# Searching crystals that contain niobium for a target phonon-limited resistivity at 300 K

We want a crystal with a phonon-limited resistivity at 300 K of 15 μΩ cm, give or take 2 μΩ cm, from a set of 13 crystals that contain niobium. Each candidate gets its own PBEsol calculation in the unnamed plane-wave code. Here is the Drude plasma energy of each candidate, from earlier calculations.

| candidate | structure | Drude plasma energy (eV) |
|---|---|---|
| NbW2 | CdI2 type | 7.768 |
| TiNbC2 | P4/mmm | 5.932 |
| NbCo2Mo | Cmmm | 6.706 |
| HfNbC2 | P4/mmm | 6.080 |
| ZrNbSi2 | R-3m | 3.614 |
| TaNbMo2 | Cmmm | 7.727 |
| ZrNbC2 | P4/mmm | 5.919 |
| NbAlC2 | P3m1 | 2.597 |
| Ta2NbMo3 | P4/mmm | 7.928 |
| NbSi2 | Fddd | 3.875 |
| TaNbMo | I4mm | 7.244 |
| Zr2NbCN2 | P3m1 | 6.498 |
| TaNb2W | Heusler | 8.695 |

In earlier results for crystals that contain niobium, the phonon-limited resistivity at 300 K was mostly lower where the Drude plasma energy was higher. This helps decide which candidate to try. The search opens with TaNb2W, whose phonon-limited resistivity at 300 K is 9 μΩ cm. The last result sits below the target. Next comes Ta2NbMo3, with its lower Drude plasma energy of 7.928 eV, and it gives 4 μΩ cm. Against the rule of thumb, Ta2NbMo3 ends up further from the target. The Drude plasma energy is not the only thing that matters here. Since the result is too low, we turn to NbCo2Mo, which has a lower Drude plasma energy (6.706 eV). It gives 14 μΩ cm. This is the one. No further candidates are needed.